Finding the pressure that gives Na2Se (antifluorite) a chosen longitudinal speed of sound

This search looks for the pressure that gives Na2Se (antifluorite) a longitudinal speed of sound of 4.21 km/s, to within 0.01 km/s. Each run is a PBEsol calculation in Quantum ESPRESSO. Runs can be made at 0, 0.5, 1 and 2 GPa only.

At 1 GPa, the first result is 4.27 km/s.

This lies above the target. To find the direction, a run at 0 GPa follows. It yields 4.14 km/s.

The last two runs define a straight line. It meets the target at about 0.54 GPa. The next run is at 0.5 GPa, the nearest setting. The result is 4.21 km/s.

The value is within the tolerance of the target, so the search stopped.